# Finding the biaxial strain in the (001) plane that gives Al5As4P (I-4) a target maximum zone-centre phonon frequency without LO shift

We run UPET with PET-OMat-S+D3(BJ) at several values of the biaxial strain in the (001) plane until the maximum zone-centre phonon frequency without LO shift of Al5As4P (I-4) lies within 2.00 cm⁻¹ of 448.92 cm⁻¹. We restrict the calculations to the settings -4.5, -3, -1.5 and 0 %, since the setup admits no others.

Starting at -3 %, we find 437.93 cm⁻¹. We are below the target and do not yet know the direction, so we probe -1.5 %. The result is 426.10 cm⁻¹. Drawing a straight line through the last two results, we expect the target at about -4.4 %. The run at -4.5 %, the nearest setting, yields 449.24 cm⁻¹. That meets the tolerance, so no further run is needed.